### Finding the pressure at which YIn3 (Cu3Au type) reaches a target change in volume per atom

The aim is the pressure at which YIn3 (Cu3Au type) has a change in volume per atom of -8.64 %, to within 0.40 %. Calculations use PBE in VASP. The available settings are 2, 4, 6 and 8 GPa. No other setting can be run.

A first run at 4 GPa yields -6.05 %. Too high, but the direction is not yet clear from a single run. A second run at 8 GPa gives -10.53 %. Drawing a straight line through the last two results puts the target near 6.3 GPa. The run at 6 GPa, the nearest setting, gives -8.42 %. That result is within the tolerance, and the search stops after three runs.